At which strain along [110] under uniaxial stress does the volume per atom of Si (diamond) reach 19.99 Å³, within 0.02 Å³? I answer this question with calculations using revTPSS in VASP. Calculations are available only at the following settings: -2, -1, 0, +1 and +2 %.

A first calculation at 0 % yields 20.10 Å³.

The search has so far produced a value that is too high. As stretching a crystal usually gives it more volume, the setting to try next is -1 %. Its result is 19.99 Å³.

This lies within the tolerance of the target, so I end the search here, after two runs.